The task is to find, among 10 crystals of three elements, a crystal with an effective hole mass of 0.82 mₑ, give or take 0.08 mₑ. Calculations with PBE, carried out in SIESTA, are made for one candidate after another.

Each candidate's band gap is available from earlier calculations, and the table that follows sets these values side by side.

| candidate | structure | band gap (eV) |
|---|---|---|
| Al3InSb4 | P-43m | 0.82 |
| ScGaN2 | R-3m | 1.48 |
| Zn2SeS | Cm | 1.72 |
| NbVO5 | Pmn2_1 | 1.76 |
| KNa3I4 | Pm-3m | 3.63 |
| Zn4SeS3 | Cm | 1.85 |
| CdPb3S4 | R-3m | 0.77 |
| Si3GeO8 | C2 | 4.34 |
| Cs4I3Br | Im-3m | 3.97 |
| SrTiO3 | P4mm | 1.81 |

Since earlier results for crystals of three elements show that a larger band gap mostly goes with a larger effective hole mass, the band gap of each candidate serves as a guide in choosing which one to try.

1. Taking CdPb3S4 first, we obtain 0.32 mₑ.
2. That result is too low, so a crystal with a larger band gap comes next: ScGaN2, whose band gap is 1.48 eV. It gives 0.62 mₑ.
3. A linear estimate from the last two results places the target at a band gap of roughly 1.95 eV. Among those left, Zn4SeS3, with 1.85 eV, is nearest, and its result is 0.36 mₑ.
4. The calculation for Zn4SeS3 goes against the rule of thumb, since the result moved away from the target. Other factors besides the band gap matter, but we continue the search. Since the value lies below the target, we turn to a crystal with a larger band gap, namely KNa3I4 with 3.63 eV, and obtain 0.87 mₑ.

Because this result meets the target of 0.82 mₑ within the tolerance, this crystal is the one the search was after.